## Tuning the mean nearest-neighbour distance of Ti2GeC (P6_3/mmc) through the biaxial strain in the (0001) plane

I ask at which biaxial strain in the (0001) plane the mean nearest-neighbour distance of Ti2GeC (P6_3/mmc) reaches 2.3016 Å, within 0.0010 Å, and answer this with r2SCAN calculations in the unnamed plane-wave code. The settings available to me were 0, +1, +2 and +3 %, and I have no results in between.

A first calculation at 0 % results in 2.2745 Å. At this point my result was too low. It is known that stretching a crystal usually moves its atoms apart, so the next setting I chose was +2 %, and it yielded 2.2923 Å. A linear estimate from the last two points gives about +3.0 %. I therefore run at +3 %, the nearest available setting, and get 2.3018 Å. The result agrees with 2.3016 Å within the tolerance, which concluded the search. In total I made three runs.